Calculations with PBE in GPAW 26.7.0 determine the share of Sb replaced by As that brings the volume per atom of AlGa4Sb5 (Imm2) to 27.58 Å³ within 0.30 Å³. Only the settings 0, 40, 60, 80 and 100 % are available for runs.

First run at 80 % gives 25.01 Å³.

Too low. One run does not show which way to go, so a second run at 40 %: 27.42 Å³.

The search is complete after two runs, as this result lies within tolerance.